## Which biaxial strain in the (001) plane brings AgAuPd6Sn4 (C2/m) to the desired strain normal to the plane

For AgAuPd6Sn4 (C2/m), the aim was to find the biaxial strain in the (001) plane at which the strain normal to the plane reaches 1.659 %, to within 0.300 %. The calculations were made with PET-OMAD-S in UPET. The calculations can only be carried out at -2, -1, +1 and +2 %, so the answer is limited to these settings.

A first run at +1 % gave a value of -1.598 %. With the result too low, I relied on the fact that a crystal that is stretched in a plane usually gets thinner across it. That points towards -1 %, which gave 1.703 %.

With this result the target is met within the tolerance, after two runs. An interpolation between the runs puts the setting for exactly 1.659 % at about -0.97 %.